For SiH (P-3m1), the number of layers is varied until the band gap comes to 2.37 eV, within 0.01 eV. The calculations use r2SCAN in GPAW 26.7.0. The crystal structures had been relaxed beforehand with r2SCAN+D3(BJ). Runs are possible at 1, 2, 3 and 5 layers only.

At 5 layers, the result is 2.28 eV. The value from the first run, taken at a range limit, is under the target. The search continues on the one open side with 3 layers, which gives 2.33 eV. The change was in the right direction but too small. A run further on, at 2 layers, yields 2.37 eV. This matches the target within tolerance. Three runs in total.

For reference, the runs described so far, in the order they were made:

```
layers	band gap (eV)
5	2.28
3	2.33
2	2.37
```